The question is which of 10 crystals that contain silicon has a mean nearest-neighbour distance of 1.7352 Å, within 0.0100 Å. We calculate the mean nearest-neighbour distance for one candidate at a time, with MACE-MPA-0+D3(BJ) in MACE 0.3.16.

We already know the mean atomic mass of all candidates, as listed here.

```
candidate	mean atomic mass (u)
SnSiO4 (P321)	35.13
SnSiO4 (I4_1/amd)	35.13
Si5GeN8 (Pm)	23.22
SiC2O6 (C2)	16.46
In8SiGeO16 (P-1)	49.05
SiSn2PbO8 (C2)	50.06
SiPbAs2 (R3m)	96.28
SiSnC2 (P6_3mc)	42.70
Al2Ga2SiO8 (Cm)	26.88
MgSc2SiO6 (P-6m2)	23.83
```

Previous results for crystals that contain silicon suggest a rule we can use here: a higher mean atomic mass mostly comes with a larger mean nearest-neighbour distance. We pick candidates accordingly.

The first calculation, for In8SiGeO16, gives 1.9843 Å.

That is too high, so a crystal with a lower mean atomic mass is next: MgSc2SiO6, with a mean atomic mass of 23.83 u. It gives 1.8758 Å.

Too high. The next candidate should have a lower mean atomic mass, so we take SiC2O6, whose mean atomic mass is 16.46 u. Result: 1.4045 Å.

Joining the two latest results by a straight line, we expect the target near a mean atomic mass of 21.63 u. We take Si5GeN8, whose mean atomic mass of 23.22 u is nearest, and obtain 1.7382 Å.

Hence this crystal is the one we set out to find, and the search ends.